Which biaxial strain in the (0001) plane gives TiTa2V5C4 (P3m1) a volume per atom of 11.65 Å³, to within 0.04 Å³? We find out by calculating with PBEsol in VASP. The runs are limited to -4.5, -3, -1.5 and 0 %, and nothing in between.

We start at -3 % and get 11.14 Å³.

Right now we are too low. Here the physics helps: stretching a crystal usually gives it more volume. That points us to -1.5 %, which gives 11.39 Å³.

Fitting a straight line to the last two results, we land at roughly +0.1 %. The closest setting is 0 %, and there we get 11.65 Å³.

That falls inside the tolerance around the target, and we are done after three runs.